# The pressure at which PbTiO3 (I4/mcm) reaches a desired volume per atom

To find where the volume per atom of PbTiO3 (I4/mcm) comes to 12.041 Å³, within 0.040 Å³, we vary the pressure and calculate each setting with PET-OMAD-S in UPET. We can compute the crystal only at 0, 4, 8, 12 and 16 GPa.

The first run, at 16 GPa, gives 11.161 Å³. So far the result is too low, and physics points the way: pressure lowers the volume per atom. The search therefore tries 12 GPa and obtains 11.349 Å³. A linear estimate places the target around -2.7 GPa. We take the nearest setting, 0 GPa, and obtain 12.044 Å³. This one is within the tolerance, and the search finishes.